The aim is to find which of 9 crystals that contain tin has a band gap of 2.614 eV, to within 0.100 eV. The band gap is calculated with r2SCAN in GPAW, one candidate at a time. The search is guided by the mean atomic mass, known for all candidates and given below.

```
candidate    structure  mean atomic mass (u)
ZrHfSn2O8           P2                 52.93
Cd2Sn2AsP3          C2                 78.76
SrSn2           P6/mmm                108.35
Zn2SiSnAs4         I-4                 72.16
NaLiSn4Cl10       I422                 53.70
HfGe3Sn2S9        Cmmm                 61.49
Cu5Sn              R32                 72.74
SiGe2SnO8         Imm2                 35.00
MnCu2Sn           Cmcm                 75.19
```

For crystals that contain tin, previous results indicate that the mean atomic mass and the band gap tend to move in opposite directions, a higher mean atomic mass mostly accompanying a smaller band gap. The next candidate is chosen with this in mind.

The search starts with SrSn2, which gives 0.000 eV.

This is too low, so the next candidate has a lower mean atomic mass: Cu5Sn, with 72.74 u. It gives 0.000 eV.

Too low, so the search moves to a lower mean atomic mass. SiGe2SnO8, at 35.00 u, yields 2.566 eV.

The crystal sought has therefore been found, after three runs.